Solution: choosing one of the crystals that contain sodium by its minimum direct gap

I search 10 crystals that contain sodium for a minimum direct gap of 2.51 eV, allowing 0.09 eV. One candidate at a time, I compute the minimum direct gap with PBE in GPAW 26.7.0.

I start from the formation energies found in earlier calculations, listed here for each candidate.

```
candidate  structure  formation energy (eV/atom)
NaLiSi2         Imm2                       0.262
KNaGeAs2        Ima2                      -0.332
Na5Au3O4      I4/mmm                      -0.826
CsNaTe        P4/nmm                      -0.733
KNaBr2F8        I422                      -1.627
NaBiTeSe         R3m                      -0.634
RbNaSe          Cmcm                      -0.926
Na2TaNbO6       P4mm                      -2.563
NaNbBi2O6       P4mm                      -1.716
NaCuH2S2        Pccm                      -0.374
```

Earlier results for crystals that contain sodium show that those with a higher formation energy mostly have a smaller minimum direct gap. I use this to choose the next candidate.

I begin with NaCuH2S2 and get a minimum direct gap of 1.57 eV. Too low. I move to a lower formation energy and choose RbNaSe (-0.926 eV/atom), which gives 1.24 eV. The result for RbNaSe moved away from the target, against the rule of thumb. So the formation energy is not all that counts, and I continue the search. To bring the value up I need a lower formation energy, so I calculate NaNbBi2O6 (-1.716 eV/atom) and find 1.83 eV. The result is below the target. Next I try Na2TaNbO6, whose formation energy is lower (-2.563 eV/atom), and obtain 2.54 eV. This crystal meets the requirement, and the search ends.